For KLiTe (P4/nmm) I look for the biaxial strain in the (001) plane that brings the mean nearest-neighbour distance to 3.0428 Å within 0.0010 Å. The runs are PET-OMAD-S calculations done in UPET. The available settings are limited to -1.5, 0, +1.5 and +3 %. No other settings can be run.

I start at 0 % and obtain 3.0559 Å.

The value so far is too high. Since stretching a crystal usually moves its atoms apart, I move to −1.5 %, which gives 3.0430 Å. This is within the tolerance, so I stop here.